The strain normal to the plane of W2N (P-31m) as a function of biaxial strain in the (0001) plane

The aim here is to find the biaxial strain in the (0001) plane that gives W2N (P-31m) a strain normal to the plane of -1.146 %, within 0.300 %. I ran the calculations with PBE in VASP 6.6.1. The available settings are -2, -1, +1 and +2 %. No runs are possible between or beyond these values.

I began with a run at -1 % and got 1.395 %. The current value is too high. A crystal that is stretched in a plane usually gets thinner across it, so I chose +1 % as the next setting. It gave -1.297 %. Since this lies within the tolerance, no further runs were needed. The search took two runs in total. Exactly -1.146 % would be reached at about +0.89 %, by interpolation between the runs.